The aim of this series of runs is to find the biaxial strain in the (010) plane at which the maximum zone-centre phonon frequency without LO shift of MgCd5S6 (Cm) reaches 336.83 cm⁻¹, within 1.00 cm⁻¹. Each run is an r2SCAN calculation in the unnamed code. The settings available for runs are -3.6, -2.4, -1.2 and 0 %, and each run uses exactly one of them.

The search begins at −1.2 %, where the result is 343.48 cm⁻¹. The value is above the target. Since one run alone does not tell in which direction to go, a second one follows at −3.6 %, giving 356.62 cm⁻¹. A linear estimate from the last two runs places the target near 0.0 %, so the next run is made at the nearest available setting, 0 %. It yields 336.26 cm⁻¹. That result lies close enough to the target of 336.83 cm⁻¹, and no further runs were needed.